### Control of the density of NbMoN2 (Pmm2) by way of the biaxial strain in the (001) plane

For NbMoN2 (Pmm2), the density is to be brought to 8.691 g/cm³, within 0.020 g/cm³, by varying the biaxial strain in the (001) plane. Calculations with PBE in CP2K 2026.2 supply the values. Calculations are available only at -3.6, -2.4, -1.2 and 0 %.

Starting at 0 %, the calculation returns 8.533 g/cm³. So far the result is too low. It is known that stretching a crystal usually lowers its density. The search therefore moves to -2.4 %, which gives 8.827 g/cm³. The last two runs, joined by a straight line, meet the target near -1.3 %. Of the available settings, -1.2 % is closest. It gives 8.680 g/cm³. This meets the tolerance. The search is complete.